For AlGaPN (P3m1), the question was at which biaxial strain in the (0001) plane its density would equal 4.03 g/cm³, within 0.01 g/cm³. It was answered with r2SCAN calculations run in VASP. The settings open to the runs were limited to -2, -1, 0, +1 and +2 %.

At −1 %, the first result was 3.96 g/cm³.

The value so far was too low. Since stretching a crystal usually lowers its density, the next run used −2 %, which gave 4.03 g/cm³. The result matched the target of 4.03 g/cm³ within the tolerance, and no further runs were made.